At what biaxial strain in the (001) plane does the density of states near the Fermi level of TiGeSnC (Pmm2) come to 0.595 states/eV per atom, within 0.004 states/eV per atom? Calculations with PBE in VASP will settle this. It is worth stating the constraint explicitly: the only settings available for runs are -1, -0.5, 0, +0.5 and +1 %.

The first calculation is done at 0 %. It gives 0.625 states/eV per atom. The value is above the target. With a single point the direction is not yet known, so a second run follows at −0.5 %. It gives 0.608 states/eV per atom.

If we draw a straight line through the last two points, it meets the target near −0.88 %. We take −1 %, the closest setting we have, and obtain 0.594 states/eV per atom. This result is within the tolerance, so the search is finished.